Using VASP with r2SCAN, we calculate the volume per atom of 12 crystals of space group P4/mmm one at a time, until one reaches 12.730 Å³ within 0.700 Å³.

Each candidate's mean atomic mass is known beforehand and given below.

| candidate | mean atomic mass (u) |
|---|---|
| MgNbC2 | 35.31 |
| NiIr | 125.46 |
| Sr2TiPbO6 | 52.63 |
| Al3Co2Ir | 65.17 |
| LaIn2Sn | 121.81 |
| HfTiCN | 63.09 |
| NaCu4Se3 | 64.26 |
| Y2ScAlO6 | 34.57 |
| LiTi2AlO6 | 22.57 |
| Ba2SeS | 96.42 |
| Cs2AuPCl6 | 70.65 |
| K2TaVO6 | 40.61 |

Earlier results for crystals of space group P4/mmm show that those with a higher mean atomic mass mostly have a larger volume per atom. This guides the choice of candidates.

First up is Ba2SeS: 35.380 Å³.

Too high. Moving to a lower mean atomic mass, we try LiTi2AlO6 (22.57 u) and get 10.893 Å³.

A linear estimate based on the last two results gives a mean atomic mass of about 28.11 u. Of the remaining crystals, Y2ScAlO6 is closest at 34.57 u, and its result is 11.392 Å³.

A straight line through the last two results puts the target at a mean atomic mass of about 66.75 u. Of the candidates left, Al3Co2Ir comes nearest with 65.17 u, and it gives 12.072 Å³.

Al3Co2Ir meets the target with 12.072 Å³, after four runs.